Strain along [001] under uniaxial stress needed to reach a target volume per atom in La4NiO8 (Cmmm)

The task is to find the strain along [001] under uniaxial stress at which La4NiO8 (Cmmm) has a volume per atom of 13.401 Å³, to within 0.005 Å³. The calculations use PBEsol in Quantum ESPRESSO 7.5. Keep in mind that runs exist only for -1, -0.5, 0, +0.5 and +1 %, so the answer must be one of these settings.

We begin at 0 %, where the calculation gives 13.430 Å³.

Because stretching a crystal usually gives it more volume, a result that is too high tells us which side to search on. The next run uses −1 % and gives 13.378 Å³.

Drawing a straight line through the last two points gives about −0.56 % for the target. The nearest setting we can use is −0.5 %. It gives 13.401 Å³.

That result is close enough to the target of 13.401 Å³, and no further runs are needed.